An ionisation energy of 4.902 eV, within 0.040 eV, is the target. The 10 candidates are films that contain phosphorus, and each is calculated individually with SCAN in GPAW. Each crystal structure had first been relaxed using PBEsol. The candidates are listed below together with their band gap. Each value is taken from earlier calculations.

```
candidate         crystal structure                    film  band gap (eV)
SrInP(001)                        –  9 Å, In at the surface           0.31
Al2GaAs2P(11-20)               P3m1                   5.9 Å           0.52
Al2GaAsP2(11-20)               P3m1                   7.8 Å           1.47
Ga2AsP(11-20)                   R3m                   7.8 Å           1.32
AlGa2P3(100)                   Imm2                   7.7 Å           1.55
GaBP2(11-20)                   P3m1                   3.5 Å           1.47
AlBPN(11-20)                    R3m                   9.5 Å           1.35
Ga2SbP(110)                       –  8 Å, Sb at the surface           0.23
AlGaSbP(11-20)                 P3m1                  12.3 Å           0.93
GaP(110)                zinc blende                   3.8 Å           2.11
```

For films that contain phosphorus, earlier results link band gap and ionisation energy. Those with a larger band gap mostly have a higher ionisation energy. This relation guides the choice. The first candidate, Al2GaAsP2(11-20), gives 5.732 eV. Since the result is too high, Al2GaAs2P(11-20) is chosen next for its smaller band gap of 0.52 eV. It yields 5.601 eV. The result is above the target. The next candidate, Ga2SbP(110), has a smaller band gap of 0.23 eV and gives 4.148 eV. Line through the last two results: band gap ≈ 0.38 eV. Nearest candidate left is SrInP(001) at 0.31 eV. It gives 4.927 eV. The result meets the target of 4.902 eV within the tolerance. This crystal is the one sought, and the search ends after four runs.